Target: an elastic constant C11 of 245.5 GPa, within 10.0 GPa, among 9 crystals that contain nitrogen. Candidates are calculated one at a time with PBEsol in the unnamed code.

Previously calculated formation energies of the candidates are as follows.

| candidate | formation energy (eV/atom) |
|---|---|
| ZrTi2N3 (I4/mmm) | -1.8639 |
| ZrHf2TiN4 (I-4m2) | -1.8730 |
| Y3ScGa4In4N12 (P3m1) | -0.5552 |
| ZrTiN2 (P4/mmm) | -1.8473 |
| HfTaVN3 (P-6) | -1.2667 |
| HfNb3CN3 (Pm-3m) | -1.2205 |
| TiNb2CN2 (I4/mmm) | -1.1910 |
| MgSn3C4N8 (R-3m) | -0.0043 |
| YSc2InN4 (I4/mmm) | -1.3665 |

Among crystals that contain nitrogen, a higher formation energy mostly goes with a lower elastic constant C11, according to earlier results. The search uses this.

1. The search begins with TiNb2CN2, which gives 541.2 GPa.
2. A candidate with a higher formation energy should bring the value down. The next one is MgSn3C4N8, whose formation energy is -0.0043 eV/atom, and it gives 88.6 GPa.
3. A straight line through the last two results puts the target at a formation energy of about -0.4157 eV/atom. Nearest among those left: Y3ScGa4In4N12 (-0.5552 eV/atom), giving 300.8 GPa.

Outcome: no match. Expected formation energy: -0.5552 eV/atom to -0.0043 eV/atom, based on results to date and the rule guiding the search. Untried candidates in this interval: none. Closest: Y3ScGa4In4N12, at 300.8 GPa. Total: three runs.